It is to be determined at which biaxial strain in the (001) plane the in-plane stress of BaSrZrHfO6 (F-43m) reaches 2.943 GPa, within 0.700 GPa. This is answered by calculations with SevenNet-l3i5 in SevenNet 0.13.0. No setting other than -2, -1, +1 and +2 % can be used in a run.

The initial setting is +2 %, for which the calculation gives 6.354 GPa. So far the result is too high. It is known that more stretching needs more tensile stress. The search is therefore moved to -1 %, and -3.696 GPa is obtained. A linear estimate places the target at about +1.0 %. Since +1 % is the nearest setting available, the next run is made there, with a result of 3.337 GPa. With this result inside the tolerance, the search is complete after three runs.

All runs described above are listed in the table below in the order in which they were carried out.

| strain (%) | in-plane stress (GPa) |
|---|---|
| 2 | 6.354 |
| -1 | -3.696 |
| 1 | 3.337 |